## A target band gap among crystals that contain aluminium

I wanted to find which of 12 crystals that contain aluminium has a band gap of 1.417 eV, within 0.100 eV, calculating the band gap for one candidate at a time with SCAN in VASP. Before these calculations, I relaxed all structures with PBE+D3(BJ). Below, each candidate is shown with its mean atomic mass, known in advance.

| candidate | mean atomic mass (u) |
|---|---|
| Al2SeS (R3m) | 41 |
| MgAl2Se2S2 (R-3m) | 43 |
| AlGaAsN (P-6m2) | 46 |
| VAlAs2I2 (Cm) | 80 |
| AlBAsN (P-6m2) | 32 |
| Al2Ag2Se3S (P3m1) | 67 |
| AlB7N8 (Imm2) | 13 |
| AlB7As8 (Imm2) | 44 |
| AlB3N4 (P-6m2) | 14 |
| AlB3As4 (P-6m2) | 45 |
| Al2PN (P-6m2) | 25 |
| AlAsSe2S2 (P-4) | 54 |

Earlier results for crystals that contain aluminium show that those with a higher mean atomic mass mostly have a smaller band gap. I use this to guide the choice.

My first calculation was for VAlAs2I2. It gave 0.000 eV. Since the value falls short of the target, I took AlAsSe2S2, whose mean atomic mass is lower at 54 u. The result was 1.409 eV. The calculation for AlAsSe2S2 gave 1.409 eV, which meets the target of 1.417 eV. The search took two runs.